A target elastic constant C12 among crystals of space group R3c

Which of the 8 crystals of space group R3c has an elastic constant C12 of 21 GPa, within 2 GPa? We calculate the elastic constant C12 of one candidate after another with PET-MAD-S 1.6 in UPET.

Each candidate has already had its mean nearest-neighbour distance calculated, and these earlier results are summarised below.

<table>
<tr><th>candidate</th><th>mean nearest-neighbour distance (Å)</th></tr>
<tr><td>GaInS3</td><td>2.404</td></tr>
<tr><td>SrHgBr3</td><td>3.026</td></tr>
<tr><td>LiSbS3</td><td>2.479</td></tr>
<tr><td>LiAgH3</td><td>1.901</td></tr>
<tr><td>SrHgF3</td><td>2.431</td></tr>
<tr><td>LiVS3</td><td>2.215</td></tr>
<tr><td>ZnSiO3</td><td>1.816</td></tr>
<tr><td>SrHgCl3</td><td>2.904</td></tr>
</table>

Since earlier results for crystals of space group R3c show that a larger mean nearest-neighbour distance mostly comes with a lower elastic constant C12, we choose the next candidate with this in mind.

1. We start with LiVS3 and obtain an elastic constant C12 of 26 GPa.
2. The value is too high. A larger mean nearest-neighbour distance should help, so we take GaInS3, whose mean nearest-neighbour distance is 2.404 Å, and obtain 80 GPa.
3. The result for GaInS3 does not follow the expected trend and lies further from the target. So the mean nearest-neighbour distance is not all that counts, and the search goes on. Since the result is above the target, we turn to a crystal with a larger mean nearest-neighbour distance, namely SrHgCl3 (2.904 Å). It gives 40 GPa.
4. The result is too high, so we pick SrHgBr3, which has a larger mean nearest-neighbour distance of 3.026 Å. Its calculation gives 22 GPa.

This is the crystal we were looking for, so the search ends here after four runs.